The aim was to find the share of Ir replaced by Co for which the lattice parameter c of IrMo (Pmma) equals 4.8196 Å to within 0.0100 Å. To this end, r2SCAN calculations were run with VASP. For this search, computations are limited to the settings 0, 37.5, 62.5, 75 and 100 %.

Initially, 62.5 % was used, and 4.6862 Å was obtained.
With the value below the target and only one run available, a second point was required. At 75 %, 4.6526 Å was obtained.
A straight line through the last two runs reaches the target at about 13 %. The nearest available setting, 0 %, was used next and gave 4.8262 Å.
The target of 4.8196 Å is thus met within the tolerance, and the search is ended after three runs.